Finding the biaxial strain in the (11-20) plane that gives HfCo6Si2Ge4 (P-6m2) a set in-plane stress

VASP 6.6.1 calculations with PBEsol guide the search. The target is an in-plane stress of -4.55 GPa for HfCo6Si2Ge4 (P-6m2), within 0.90 GPa. We vary the biaxial strain in the (11-20) plane. Only a fixed set of settings is available: -2, -1, +1 and +2 %.

The first run, at -2 %, gives -9.99 GPa.

Here more stretching needs more tensile stress. Our result is too low, so +1 % is the sensible next step. It yields 4.35 GPa.

A straight line through the last two runs reaches the target at about -0.9 %. The nearest available setting is -1 %. It gives -4.78 GPa.

That is close enough to -4.55 GPa, and we stop here after three runs.